Which of 11 crystals of space group Pnma that contain sulfur has a density of 4.1 g/cm³, within 0.1 g/cm³? The density is calculated with PET-OMAD-S in UPET 0.3.1, one candidate at a time. Each candidate with its known mean atomic mass:

| candidate | mean atomic mass (u) |
|---|---|
| CuAsS | 56.84 |
| K2S | 36.75 |
| Na2S | 26.01 |
| BaHfS3 | 82.40 |
| AgAuS | 112.30 |
| Cs2S | 99.29 |
| CsCSN | 47.75 |
| AgAsS | 71.62 |
| Rb2S | 67.67 |
| Li2S | 15.31 |
| Sr2ZnS3 | 56.13 |

The candidates are crystals of space group Pnma that contain sulfur. Earlier results for crystals of space group Pnma that contain sulfur indicate that a higher mean atomic mass mostly comes with a higher density, and this guides which candidate is tried. The first candidate is CuAsS, with a density of 5.0 g/cm³. Too high: the search moves to a lower mean atomic mass, choosing CsCSN (47.75 u). The result is 3.1 g/cm³. By linear estimate from the last two results, the target lies near a mean atomic mass of 52.53 u. The closest remaining candidate, Sr2ZnS3 at 56.13 u, gives 4.1 g/cm³. With this result the crystal meets the target of 4.1 g/cm³, after three runs in all.